# Tuning the basal-plane phonon-limited resistivity at 300 K of TiCu (P4/nmm) by pressure

This section locates, by PBEsol calculations in the unnamed code, the pressure for which the basal-plane phonon-limited resistivity at 300 K of TiCu (P4/nmm) equals 14.23 μΩ cm within 0.07 μΩ cm. Calculations are available only at 0, 1.5, 3, 4.5 and 6 GPa.

The first run, at 0 GPa, gives 15.22 μΩ cm.

At the extreme setting the first result was too high, which leaves settings on one side only. The next run, at 3 GPa, gave 14.42 μΩ cm.

Since the last step approached the target without reaching it, we go further, to 6 GPa, and obtain 13.77 μΩ cm.

A straight line through the two most recent points meets the target near 3.9 GPa. The run at 4.5 GPa, the nearest possible setting, yields 14.08 μΩ cm.

Between 3 GPa and 4.5 GPa, two adjacent settings, the result passes through 14.23 μΩ cm without either run falling within the tolerance. The search thus ends without a match. The nearest result, 14.08 μΩ cm, belongs to 4.5 GPa, and interpolation places the target at about 3.8 GPa.